This section describes how I searched 14 crystals that contain tin for a minimum direct gap of 3.48 eV (within 0.10 eV), computing the minimum direct gap for each candidate in turn with GLLB-SC in GPAW. The structures used here are those obtained from an earlier relaxation with PBE.

I used the already known mean atomic masses of the candidates, collected in the following table.

| candidate | mean atomic mass (u) |
|---|---|
| Si2Ge3SnN8 (Pm) | 36.1 |
| SiSn (wurtzite) | 73.4 |
| MgSn2O3 (P2_1/m) | 51.6 |
| Sn3N4 (Fd-3m) | 58.9 |
| Cs2CdSnI6 (P4/m) | 125.8 |
| CdSnTeSe (Pmm2) | 109.4 |
| SiGe3Sn2N8 (Pm) | 42.5 |
| GeSnO3 (Amm2) | 47.9 |
| SnPbO3 (P4mm) | 74.8 |
| CaSn2PbO6 (P4/mmm) | 58.1 |
| Ge3SnO8 (Cmmm) | 38.7 |
| Zn2SnO3 (Cmc2_1) | 49.6 |
| SnSe2 (I-42d) | 92.2 |
| Si3SnO8 (C2/m) | 27.6 |

To choose among the candidates, I relied on earlier results for crystals that contain tin: in these, the minimum direct gap is mostly smaller where the mean atomic mass is higher. Starting with Si3SnO8, I obtain 5.60 eV. To bring the result down, I turned to SiSn, which has a higher mean atomic mass of 73.4 u. Its result is 0.43 eV. A linear estimate from the last two points gives a mean atomic mass of about 46.4 u, so I chose GeSnO3, whose mean atomic mass of 47.9 u is the nearest among the remaining candidates. This gives 3.61 eV. Linearly, the last two results suggest a mean atomic mass of roughly 48.9 u. The nearest remaining candidate, Zn2SnO3 (49.6 u), gives 3.48 eV. The search therefore ends here, with this crystal as the one sought.